This section determines the strain along [0001] under uniaxial stress that gives NaNbO3 (R3m) a band gap of 2.36 eV, within 0.01 eV, from LDA calculations in SIESTA 5.4.2. All calculations use structures that we first relax with PBEsol. The available settings are limited to -0.8, 0, +0.8 and +1.6 %.

The first run, at 0 %, gives 2.33 eV. The value falls short of the target. To find the direction, we run a second calculation at +0.8 %, which gives 2.36 eV. This value is within the tolerance, which ends the search.